The task was to find the biaxial strain in the (001) plane that brought the volume per atom of CoNi3Si8 (Pmmm) to 13.249 Å³, within 0.020 Å³. Each run was a PET-OMat-S calculation done in UPET. We restricted ourselves to -1.5, -0.75, 0, +0.75 and +1.5 %, because no calculations could be carried out at any other setting.

At 0 %, the first calculation gave 13.100 Å³. We were too low at this stage. Since stretching a crystal usually gives it more volume, we moved to +1.5 %, on the side that should correct this. That run gave 13.287 Å³. Since the target fell between the values at 0 % and +1.5 %, the next run was at +0.75 %, in between. The result was 13.193 Å³. The results for +0.75 % and +1.5 % lay on either side of the target of 13.249 Å³, but each was outside the tolerance. Because +0.75 % and +1.5 % were adjacent settings, the search stopped here. The nearest result came from +1.5 %, at 13.287 Å³. Interpolating linearly, we found that the target would be met at about +1.20 %.